## Screening crystals of space group R-3 for a target linear thermal expansion coefficient at 300 K

To find which of 11 crystals of space group R-3 has a linear thermal expansion coefficient at 300 K of 6.5 ×10⁻⁶/K within 0.3 ×10⁻⁶/K, candidates are calculated one at a time with PBEsol in VASP.

The table below lists the Debye temperature of every candidate, taken from earlier calculations.

```
candidate  elastic Debye temperature (K)
CdPtF6                               216
Pd3PtAs8                             355
NaNbO3                               438
CaMgC2O6                             603
ZrCdO3                               382
MgGeS3                               393
MgGeSe3                              247
Pd2PtTe6                             221
MgGeO3                               697
MgSiO3                               922
CaTiO3                               596
```

The choice is guided by a trend seen in earlier results for crystals of space group R-3: those with a higher Debye temperature mostly show a smaller linear thermal expansion coefficient at 300 K.

The calculation for MgGeSe3, the first candidate, gives 12.8 ×10⁻⁶/K.

To bring the value down, a crystal with a higher Debye temperature is chosen: CaMgC2O6, at 603 K. It gives 9.0 ×10⁻⁶/K.

The result is above the target. The next candidate, MgGeO3, has a higher Debye temperature of 697 K and gives 7.5 ×10⁻⁶/K.

Since the value is too high, the search turns to a higher Debye temperature, choosing MgSiO3 (922 K). It gives 6.6 ×10⁻⁶/K.

This is the crystal the search was looking for, found after four runs.